Which of 17 crystals of three elements has a formation energy of -0.643 eV/atom, within 0.090 eV/atom? Calculations with LDA in VASP 6.6.1 are run for one candidate at a time.

The candidates and their known mean atomic masses are listed below.

```
candidate	structure	mean atomic mass (u)
Ga2PdSi2	P-3m1	60
HgPbS2	R3m	118
Al2GaNi9	P4/mmm	54
MgGeO3	P4mm	29
Li2InCl5	I4/m	38
ZrW3Si5	Cm	87
YVAs4	Pmn2_1	73
TiSiC2	P-4m2	25
YScN2	Cm	40
ZrTaSi2	Pmmm	82
LiAlSe2	R-3m	48
Ta3WC4	C2/c	97
SnPbSb2	P-6m2	142
ZnGeN2	P3m1	42
GaInSb2	Pmn2_1	107
CuAuSb2	Cmmm	126
Ce2ZrO6	P-3m1	52
```

Earlier work on crystals of three elements links the mean atomic mass to the formation energy. Where the mean atomic mass is higher, the formation energy is mostly higher as well. This guides the selection.

For the first candidate, SnPbSb2, the formation energy is 0.121 eV/atom. The result is above the target. Moving to a lower mean atomic mass leads to HgPbS2, whose mean atomic mass is 118 u. The calculation gives -0.263 eV/atom. A straight line through the last two results puts the target at a mean atomic mass of about 94 u. Of the remaining candidates, Ta3WC4 comes nearest, with 97 u. It gives -0.456 eV/atom. Drawing a straight line through the two latest results gives a mean atomic mass of roughly 77 u. Among those left, YVAs4 lies nearest, at 73 u. It yields -0.603 eV/atom. This is the crystal that was looked for. No further candidate needs to be examined.